## Tuning the lattice parameter c of SiO2 (P6_322) by share of Si replaced by Sn

For SiO2 (P6_322), the share of Si replaced by Sn is varied until the lattice parameter c is within 0.08 Å of 9.22 Å. The runs use r2SCAN in VASP. The available settings are limited to 0, 25, 50, 75 and 100 %.

At 50 %, the first calculation gives 9.39 Å. The result lies above the target. With only one run the trend is unknown, so 100 % is tried next and gives 10.31 Å. Reversing direction, the next run is at 25 % and yields 9.00 Å. The target of 9.22 Å lies between the results for the neighbouring settings 25 % and 50 %. Neither result is within the tolerance, so the search ends without a match. The closest is 50 % at 9.39 Å, and linear interpolation places the target near 39 %.